The goal is a minimum direct gap of 0.185 eV for SiSn (Pmma), within 0.004 eV. We look for the biaxial strain in the (001) plane that gives it. The runs use HSE06 in VASP. There are runs at 0, +1.2, +2.4 and +3.6 %. Those are the only settings we can use.

The search begins at 0 %, which gives 0.273 eV. With the extreme setting yielding an excessive value in the first run, the remaining candidates all lie on a single side. The subsequent calculation at +1.2 % returns 0.249 eV. Use the last two points for a linear estimate. That gives about +4.4 %. The available setting nearest to it is +3.6 %, with 0.186 eV. This meets the target 0.185 eV within the tolerance. No more runs are needed.

The table below lists every run described so far. They appear in the order in which they were done.

| strain (%) | minimum direct gap (eV) |
|---|---|
| 0 | 0.273 |
| 1.2 | 0.249 |
| 3.6 | 0.186 |